Dependence of the volume per atom of ZnCoPt2O4 (P2/m) on biaxial strain in the (100) plane

For ZnCoPt2O4 (P2/m), the biaxial strain in the (100) plane yielding a volume per atom of 10.850 Å³ to within 0.020 Å³ is sought. PBE calculations with CP2K are used for this purpose. No settings other than -3, -2, -1 and 0 % were available for the calculations.

The first run, at 0 %, gives 11.180 Å³. The value obtained so far was too high. Since stretching a crystal usually gives it more volume, the search was moved to -2 %, where 10.955 Å³ was obtained.

From a straight line through the two most recent results, the target is expected at about -2.9 %. At -3 %, the nearest available setting, 10.852 Å³ is obtained. The result falls within the tolerance, and the search was terminated at this point.